Calculations with r2SCAN+D3(BJ) in VASP 6.6.1 were used to find the biaxial strain in the (0001) plane at which the mean nearest-neighbour distance of HgPbTe2 (R3m) came to 2.9027 Å, to within 0.0020 Å. Runs were available for 0, +1.2, +2.4 and +3.6 %, and only for these.

Starting at 0 %, the calculation returned 2.8904 Å.

The value so far was too low. Because stretching a crystal usually moves its atoms apart, the next run used +1.2 %, which gave 2.9034 Å.

The result lay within the tolerance of the target, so no further runs were made.

Exactly 2.9027 Å corresponded to about +1.14 %, by interpolation between the runs.